Finding the strain along [001] under uniaxial stress that gives AlBAs2 (I2_12_12_1) a chosen band gap

At which strain along [001] under uniaxial stress does the band gap of AlBAs2 (I2_12_12_1) come to 1.54 eV, within 0.02 eV? Calculations with HSE06@PBE in GPAW 26.7.0 answer this. The structures used here come from an earlier relaxation with r2SCAN. Runs are available only at the following settings: -3, -2, -1 and 0 %.

At -3 %, the starting point, the result is 1.21 eV. The search started at one end of the range of settings. That first value was too low, so the search has to head the other way. Trying -1 % gives 1.45 eV. A linear estimate based on the last two runs suggests -0.2 %. Since 0 % is the nearest setting available, that is where the next run goes. It gives 1.54 eV. The result lies within the tolerance, and the search is finished.